The surface energy of HfMoN2 (P-6m2) is to reach 1.484 J/m², within 0.020 J/m², by choice of the thickness of a film with (11-20) faces. Runs use PBEsol in GPAW 26.7.0. Runs are possible only at the following settings: 5.4, 7.2, 9 and 10.8 Å.

Starting at 10.8 Å gives 1.631 J/m². Because the first run, at the end of the range, already came out too high, the search moves to the remaining side and continues with 7.2 Å: 1.383 J/m². Since the target falls between the results at 7.2 Å and 10.8 Å, the next run is at 9 Å: 1.498 J/m². This meets the target within the tolerance. The search ends after three runs.